# Search over number of layers for a chosen band gap of GeSe (Pnma)

The question here is which number of layers brings the band gap of GeSe (Pnma) to 1.031 eV, within 0.010 eV. I ran r2SCAN in GPAW 26.7.0 to find it. Before these calculations I relaxed the structures with rev-vdW-DF2. The available runs cover 1, 2, 3 and 4 layers and nothing in between.

At 2 layers the result is 1.235 eV. The result lies above the target. I do not yet know which way to go, so I try 3 layers, which gives 1.092 eV. Since the last step fell short, I continue to 4 layers and get 1.035 eV. This lies close enough to the target of 1.031 eV, and I stopped after three runs.